The task is to find the pressure at which TiC (rock salt) has a maximum zone-centre phonon frequency without LO shift of 528.8 cm⁻¹. A deviation of 1.0 cm⁻¹ is allowed. Each run is a calculation with PET-OMAD-S, done in UPET 0.3.1. The runs can be done at 0, 3, 6 and 12 GPa. No other settings are possible.

The first setting is 3 GPa. The value there is 525.5 cm⁻¹. We are too low, but one run cannot show the way. The next run is at 0 GPa. It gives 519.1 cm⁻¹. The direction was wrong. A run on the other side, at 12 GPa, gives 546.4 cm⁻¹. The target falls between the values at 3 GPa and 12 GPa. The next setting, 6 GPa, lies between them. It gives 528.8 cm⁻¹. This meets the target of 528.8 cm⁻¹ within the tolerance. The search took four runs.

The table below lists all runs described above, in the order in which they were made.

| pressure (GPa) | max. phonon at Γ, no LO shift (cm⁻¹) |
|---|---|
| 3 | 525.5 |
| 0 | 519.1 |
| 12 | 546.4 |
| 6 | 528.8 |